## Worked solution: matching the band gap of YAlGaN3 (Cm) by choice of shear strain between [001] and [100]

The task is to find the shear strain between [001] and [100] that brings the band gap of YAlGaN3 (Cm) to 2.192 eV within 0.006 eV. I use PBEsol in VASP 6.6.1 for each run. Runs are only possible at 0, +1.5, +3 and +4.5 %.

Starting at 0 %, I get 2.267 eV. Starting from the extreme setting gave a value that is too high, so I move inward to +1.5 %. The result is 2.231 eV. The straight line through the last two runs crosses the target at about +3.1 %. I therefore calculate at +3 %, the nearest setting, which yields 2.193 eV. This satisfies the tolerance, so no further run is needed.